Target for Lu (hcp): Fermi velocity of 3.397 ×10⁵ m/s, tolerance 0.009 ×10⁵ m/s. The setting varied is pressure. Calculations use LAK in VASP 6.6.1. Before this step, each structure was relaxed with PBEsol. We can compute at 0, 0.5, 1 and 1.5 GPa, and at no setting in between.

The starting run, at 0 GPa, yields 3.283 ×10⁵ m/s. Run one sat at the edge of the available settings and came out too low. With one side left to search, 1 GPa is next. Result: 3.401 ×10⁵ m/s. This result is close enough to 3.397 ×10⁵ m/s, and the search ends.